The biaxial strain in the (110) plane that gives ScZr2C3 (I4/mmm) a chosen mean nearest-neighbour distance

For ScZr2C3 (I4/mmm), the mean nearest-neighbour distance depends on biaxial strain in the (110) plane. The aim is a value of 2.2772 Å, within 0.0020 Å. The calculations are done with LDA in GPAW 26.7.0. The settings at which a calculation may be performed are restricted to 0, +1.5, +3 and +4.5 %.

The first result is 2.2989 Å. It comes from the run at 0 %. An end setting was tried first, and the value was too high. The remaining settings all lie on one side of it. Next comes +1.5 %, which gives 2.2927 Å.

A straight line through the last two runs reaches the target at about +5.2 %. The nearest available setting is +4.5 %. It gives 2.2646 Å. A linear estimate from the last two runs points to about +3.2 %. The run at +3 % is the nearest possible. Its value is 2.2781 Å. This result is within the tolerance. In total the search used four runs.